Which of 13 films with (001) faces has an ionisation energy of 4.4 eV, within 0.1 eV? The ionisation energy is calculated with PBEsol in VASP, one candidate at a time.

The following values of band gap come from earlier calculations on the candidates.

```
candidate       crystal structure                     film  band gap (eV)
SiGeO4(001)                P2_1/c                    9.3 Å          2.597
LaScO3(001)                  Pnma                    8.5 Å          3.534
SrZnO2(001)                  Pnma                    5.6 Å          2.269
CsReO4(001)              I4_1/amd                   14.7 Å          4.039
CaS(001)                rock salt                    8.5 Å          2.361
CaMgO4(001)                P2_1/c                   10.3 Å          3.067
Hf3Ge2O10(001)                  –   8 Å, Ge at the surface          2.529
MgO(001)                rock salt                    4.2 Å          3.415
Ge(001)                   diamond         17.1 Å, H-capped          0.647
Li3Ag2I5(001)                   –  15 Å, Ag at the surface          0.858
SnTe(001)               rock salt                   15.7 Å          0.222
LiI(001)                        –  15 Å, Li at the surface          4.244
SrWO4(001)                 I4_1/a                    8.9 Å          4.433
```

The candidates are films with (001) faces. Earlier results for films with (001) faces indicate that a larger band gap mostly comes with a higher ionisation energy, and this guides which candidate is tried.

First candidate: SiGeO4(001), giving 7.2 eV.

This is too high, so a crystal with a smaller band gap is next: SnTe(001), with 0.222 eV. It gives 4.1 eV.

Linear estimate: a band gap of about 0.452 eV. The nearest remaining candidate, Ge(001) (0.647 eV), gives 4.4 eV.

This crystal is the one sought, and the search ends after three runs.